Candidates: 12 crystals that contain caesium. Target effective hole mass: 1.554 mₑ, within 0.060 mₑ. Method: SCAN in GPAW 26.7.0, one candidate at a time.

Earlier calculations supply the minimum direct gap for each candidate. The table below gives them.

| candidate | structure | minimum direct gap (eV) |
|---|---|---|
| CsSnBr3 | cubic perovskite | 0.668 |
| CsF | rock salt | 6.195 |
| CsGeBr3 | cubic perovskite | 0.667 |
| CsPbI3 | cubic perovskite | 1.512 |
| Cs2AgSbCl6 | Fm-3m | 2.594 |
| CsTlI2 | P-3m1 | 3.315 |
| CsPbCl3 | cubic perovskite | 2.264 |
| CsPbBr3 | cubic perovskite | 1.868 |
| Cs2AgAsCl6 | Fm-3m | 2.547 |
| Cs2LiBiBr6 | Fm-3m | 3.497 |
| CsTlBr2 | P-3m1 | 3.595 |
| Cs2AgBiBr6 | Fm-3m | 2.496 |

Earlier results for crystals that contain caesium show a trend. Those with a larger minimum direct gap mostly have a larger effective hole mass. This guides the choice. CsPbBr3 is calculated first. It gives 0.162 mₑ. That is too low. The next candidate has a larger minimum direct gap: CsF, at 6.195 eV. It gives 1.962 mₑ. The result exceeds the target. So the search moves to a smaller minimum direct gap, picking CsTlBr2 (3.595 eV). The result is 1.566 mₑ. This is the crystal sought. The search ends after three runs.